**The density of HfNi5 (F-43m) as a function of strain along [110] under uniaxial stress**

Using SevenNet-0 in SevenNet, I searched for the strain along [110] under uniaxial stress that brings the density of HfNi5 (F-43m) to 10.58 g/cm³, within 0.01 g/cm³. The available settings are -3, -1.5, 0, +1.5 and +3 %. No runs are possible between or beyond these values.

At −3 %, the first run gave 10.68 g/cm³. The value so far is too high. Since stretching a crystal usually lowers its density, I moved to 0 %, which gave 10.58 g/cm³. Since this lies within the tolerance, no further runs were needed. The search took two runs in total.